**The volume per atom at which Zn (fcc) reaches a given pressure**

Using revPBE in the unnamed plane-wave code, we look for the volume per atom that gives Zn (fcc) a pressure of 3.9 GPa, within 0.7 GPa. We are restricted to the settings 13.807, 14.434, 15.062, 15.17 and 17.573 Å³, since these are the only ones for which calculations can be run.

A first calculation at 13.807 Å³ yields 10.8 GPa. It helps here to recall that a smaller volume means a higher pressure. The value obtained so far is too high, so the next run uses 15.062 Å³, on the side this indicates, and yields 2.6 GPa. Since the target falls between the results at 13.807 Å³ and 15.062 Å³, we choose 14.434 Å³, which lies between them, and obtain 6.2 GPa. Neither 14.434 Å³ nor 15.062 Å³ gives a result within the tolerance, although the target of 3.9 GPa lies between them and they are neighbours among the available settings. Of the two, 15.062 Å³ is closer, at 2.6 GPa. Drawing a straight line between the two results, one reaches the target at about 14.84 Å³.